To identify a crystal with a density of 2.298 g/cm³ (tolerance 0.090 g/cm³) among 11 crystals that contain chlorine, PBE+D3 calculations were run in GPAW for one candidate at a time.

The following table gives the mean atomic mass of each candidate, which was available beforehand.

\begin{tabular}{lr}
\hline
candidate & mean atomic mass (u) \\
\hline
GaCuCl4 (P2/m) & 45.84 \\
CuCl (wurtzite) & 49.50 \\
SrClF (P4/nmm) & 47.36 \\
LaCl3 (Fm-3m) & 61.31 \\
Na3I2Cl (P-3m1) & 59.70 \\
BaSrCl2F2 (Imma) & 55.64 \\
LiCl (wurtzite) & 21.20 \\
NaCl (rock salt) & 29.22 \\
MgCl2 (R-3m) & 31.74 \\
CdCl2 (R-3m) & 61.10 \\
BaClF (P4/nmm) & 63.93 \\
\hline
\end{tabular}

Earlier results for crystals that contain chlorine showed that those with a higher mean atomic mass mostly had a higher density. This guided the choice of candidates.

1. Starting with CuCl, we obtained 4.255 g/cm³.
2. The value was above the target. A crystal with a lower mean atomic mass, LiCl at 21.20 u, was calculated next and yielded 1.741 g/cm³.
3. According to a linear estimate, the target corresponded to a mean atomic mass of about 27.47 u. The next candidate was NaCl (29.22 u), which gave 2.166 g/cm³.
4. A linear estimate from the two most recent results put the target near a mean atomic mass of 31.71 u. The closest remaining candidate was MgCl2, with 31.74 u, which yielded 2.328 g/cm³.

This matched the target of 2.298 g/cm³ within the tolerance, so this crystal was the one being looked for.